The question: at which biaxial strain in the (0001) plane does the strain normal to the plane of ZnCoO2 (P3m1) reach 2.89 %, within 0.40 %? Calculations with rigid-ion Morse in LAMMPS 22 Jul 2025 answer it. Runs are available only at -2.4, -1.2, +1.2 and +2.4 %.

First run: at -1.2 %, the result is 1.53 %. At this point the value is too low. A known fact helps here: a crystal that is stretched in a plane usually gets thinner across it. It points the search toward -2.4 %. The value for -2.4 % is 2.92 %. That result is close enough to the target of 2.89 %. The search stops here. An interpolation between runs places exactly 2.89 % at about -2.37 %.